The target was a mean nearest-neighbour distance of 2.4561 Å for AlFe (CsCl type), within 0.0010 Å, reached by varying the biaxial strain in the (001) plane. The calculations used PBEsol in Quantum ESPRESSO. Runs were possible only at -1.2, 0, +1.2 and +2.4 %.

A first calculation at 0 % returned 2.4640 Å. The last value came out too high. As stretching a crystal usually moves its atoms apart, the appropriate side was clear, and -1.2 % produced 2.4556 Å. The result fell inside the tolerance, so no further runs were made. The search took two runs.